**How we picked a crystal by its change in volume per atom from point defects in crystals that contain scandium**

The question was which of 9 point defects in crystals that contain scandium had a change in volume per atom of 2.97 %, within 0.10 %. We calculated the change in volume per atom one candidate at a time, with PBE in GPAW. Here is the distance to the site's neighbours for each candidate, as known from earlier calculations.

```json
[
  {"candidate": "YSc2InN4", "crystal structure": "I-4m2", "defect": "Hf-doped, cell of 32 atoms", "mean distance to neighbours (Å)": 2.2541},
  {"candidate": "ScCoSn", "crystal structure": "Fmmm", "defect": "25% Ni", "mean distance to neighbours (Å)": 2.7284},
  {"candidate": "LaScAlBiO6", "crystal structure": "R3", "defect": "Sn-doped, cell of 40 atoms", "mean distance to neighbours (Å)": 2.0771},
  {"candidate": "ScAlGaInS6", "crystal structure": "R3", "defect": "Sn-doped, cell of 40 atoms", "mean distance to neighbours (Å)": 2.6281},
  {"candidate": "ScAlMgO4", "crystal structure": "R3m", "defect": "Sn-doped, +0.5% biaxial strain in the (0001) plane, cell of 28 atoms", "mean distance to neighbours (Å)": 2.0926},
  {"candidate": "Sc2PCl3", "crystal structure": "P4/mmm", "defect": "S-doped, cell of 24 atoms", "mean distance to neighbours (Å)": 2.6658},
  {"candidate": "ScAl2InN4", "crystal structure": "R3m", "defect": "S-doped, cell of 32 atoms", "mean distance to neighbours (Å)": 2.3965},
  {"candidate": "LiScSn", "crystal structure": "half-Heusler", "defect": "Zn-doped, cell of 24 atoms", "mean distance to neighbours (Å)": 2.7753},
  {"candidate": "ScTaInC", "crystal structure": "P-6m2", "defect": "12.5% Pb", "mean distance to neighbours (Å)": 3.2176}
]
```

The choice was guided by earlier results for point defects in crystals that contain scandium, where those with a larger distance to the site's neighbours mostly had a smaller change in volume per atom.

1. We started with ScTaInC with 12.5% Pb, which gave 0.17 %.
2. It was too low, so we went for a crystal with a smaller distance to the site's neighbours. That was Sn-doped ScAlGaInS6, at 2.6281 Å, and it came out at 1.69 %.
3. From the last two results, a straight line gave about 2.1317 Å as the distance to the site's neighbours to aim for. Among the remaining crystals Sn-doped ScAlMgO4 was closest, at 2.0926 Å, and it gave 2.95 %.

That matched 2.97 %, which made this the crystal we had been after.